For ZrHf3TiN5 (Imm2), the biaxial strain in the (001) plane is varied until the strain normal to the plane equals 1.33 % within 0.10 %. Each run uses SevenNet-l3i5 in SevenNet. The settings at which a run can be performed are -1.5, -0.75, +0.75 and +1.5 %, and no intermediate values are available.

The first run, at -0.75 %, gives 0.67 %.

-1.5 % is chosen next because the value so far is too low and a crystal that is stretched in a plane usually gets thinner across it. It gives 1.35 %.

Result 1.35 % at -1.5 % satisfies the target. The search ends after two runs.

Interpolated between the calculated points, exactly 1.33 % lies at about -1.478 %.